I look for the pressure that gives MgCdSn2O6 (R3) a lattice parameter c of 14.6374 Å, within 0.0200 Å. Method: PBE, run in VASP. The available settings are 0, 3, 6 and 9 GPa, and nothing in between.

At 3 GPa the result is 14.4738 Å. So far the result is too low. I know that pressure usually shortens the lattice parameters. That points to 0 GPa, and there I got 14.6463 Å. That is within the tolerance, so I stop here.